We look for the strain along [001] under uniaxial stress at which ZnCd3Te2Se2 (Amm2) has a volume per atom of 29.08 Å³ (to within 0.02 Å³), using Stillinger-Weber in LAMMPS 22 Jul 2025. Runs can be performed at -3.6, -2.4, -1.2 and 0 %, but not at any intermediate setting.

The first calculation, at -1.2 %, yields 29.20 Å³. So far the value is too high. We know that stretching a crystal usually gives it more volume, so the search continues with -2.4 % and obtains 29.09 Å³. That result meets the target of 29.08 Å³ within the tolerance, and we stop after two runs.